Aim: the biaxial strain in the (0001) plane that brings the density of WMoSe4 (P-6m2) to 8.386 g/cm³, within 0.010 g/cm³. Method: PET-OMat-S+D3(BJ) in UPET. I can run the calculations only at the following settings: -0.75, 0, +0.75 and +1.5 %.

Run 1 is at +1.5 %. It gives 8.110 g/cm³.

The last run left the value too low. Given that stretching a crystal usually lowers its density, the next setting should be 0 %. With it I get 8.290 g/cm³.

I estimate the target at about −0.80 % with a straight line through the previous two runs. Running at −0.75 %, the nearest setting, I obtain 8.380 g/cm³.

That meets the target of 8.386 g/cm³ within the tolerance, and the search ends after three runs.